Task: tune the strain along [100] under uniaxial stress until NbMo3S8 (Imm2) has a density of 5.119 g/cm³, within 0.004 g/cm³. All runs are GFN1-xTB in tblite. The available settings are limited to -2.4, -1.6, -0.8 and 0 %, and the answer must be sought among these.

First run at 0 %: 5.090 g/cm³.

The value so far is too low. Since stretching a crystal usually lowers its density, the next run uses -0.8 %, which gives 5.117 g/cm³. This falls within the tolerance of the target, and the search ends after two runs.